## Matching a desired density within a set of crystals of space group R-3 that contain oxygen

Which of 9 crystals of space group R-3 that contain oxygen has a density of 6.585 g/cm³, within 0.200 g/cm³? To find out, we calculate the density of one candidate after another with PBEsol in VASP. To guide the choice, the table below gives the known mean atomic mass of every candidate.

```
candidate  mean atomic mass (u)
SnPbBi2O6                    84
CuSbC2O6                     31
Ba2ScBiO6                    62
Sc2MnFeO6                    30
VTlO3                        61
Li2TaSbO6                    41
LaMnO3                       48
VCuO3                        32
Ru3WO8                       51
```

In earlier results for crystals of space group R-3 that contain oxygen, crystals with a higher mean atomic mass were mostly found to have a higher density. This is taken into account when selecting the next candidate.

The search begins with LaMnO3. Its calculated density is 6.930 g/cm³. That is above the target, so we choose VCuO3, whose mean atomic mass of 32 u is lower. It gives 5.543 g/cm³. From a linear estimate through the last two results, the target lies near a mean atomic mass of 44 u. The closest remaining candidate is Li2TaSbO6, at 41 u, which gives 6.506 g/cm³. This crystal is the one sought, and the search ends with three runs in total.